I am searching for the isotropic strain that brings the band gap of MgSe (rock salt) to 1.72 eV, within 0.01 eV. Each run is a PBE calculation in the unnamed code. I can only run the calculations at -3, -2, -1.5, -1, -0.5, 0, +0.5, +1, +2 and +3 %.

The first run, at 0 %, gives 1.77 eV. The value is above the target. To find out which way to move, I ran +0.5 %, which gives 1.75 eV.

A straight line through the last two runs reaches the target at about +1.25 %. The nearest setting available is +1 %, which gives 1.72 eV. This is within tolerance, so the search ends after three runs.